Suppose we need a minimum direct gap of 1.691 eV, within 0.090 eV, and have 8 films with (100) faces to choose from. Using LDA in VASP, we calculate the minimum direct gap of one candidate after another.

Earlier calculations give the mean nearest-neighbour distance of each candidate:

```json
[
  {"candidate": "Li3AlGa2O6(100)", "crystal structure": "C2/m", "film": "4.3 Å", "mean nearest-neighbour distance (Å)": 1.83},
  {"candidate": "Sc2GeTe2Se2(100)", "crystal structure": "Imm2", "film": "5.6 Å", "mean nearest-neighbour distance (Å)": 2.59},
  {"candidate": "Al2Ga2InP5(100)", "crystal structure": "Imm2", "film": "3.9 Å", "mean nearest-neighbour distance (Å)": 2.30},
  {"candidate": "Sr2HfTiO6(100)", "crystal structure": "I4/m", "film": "5.5 Å", "mean nearest-neighbour distance (Å)": 1.99},
  {"candidate": "GaInSb2(100)", "crystal structure": "Pmn2_1", "film": "6.6 Å", "mean nearest-neighbour distance (Å)": 2.66},
  {"candidate": "TiSnO4(100)", "crystal structure": "I-4m2", "film": "3.8 Å", "mean nearest-neighbour distance (Å)": 1.89},
  {"candidate": "Bi2TeO2(100)", "crystal structure": "I4/mmm", "film": "3.9 Å", "mean nearest-neighbour distance (Å)": 2.29},
  {"candidate": "TiO2(100)", "crystal structure": "Pbcn", "film": "6.8 Å", "mean nearest-neighbour distance (Å)": 1.83}
]
```

For films with (100) faces, earlier results suggest that the minimum direct gap is mostly smaller when the mean nearest-neighbour distance is larger. We let this guide the search.

1. The calculation for Sc2GeTe2Se2(100), the first candidate, gives 1.045 eV.
2. That is too low, so the next crystal should have a smaller mean nearest-neighbour distance: Al2Ga2InP5(100), with 2.30 Å. It gives 1.715 eV.

That is close enough to the target of 1.691 eV, so this crystal is the answer.